Nb4As3P (C2): lattice parameter a against share of Nb replaced by Ta

Runs with PET-MAD-S 1.6 in UPET are used to find the share of Nb replaced by Ta at which Nb4As3P (C2) reaches a lattice parameter a of 4.8580 Å. A deviation of up to 0.0005 Å is accepted. The runs are limited to 0, 25, 50, 75 and 100 %.

The search begins with a run at 0 %, which gives 4.8595 Å.

The first run at an extreme setting gave a value that was too high. This leaves settings on one side only. We therefore try 25 %. The result is 4.8583 Å. This is close enough to the target of 4.8580 Å. The search is complete.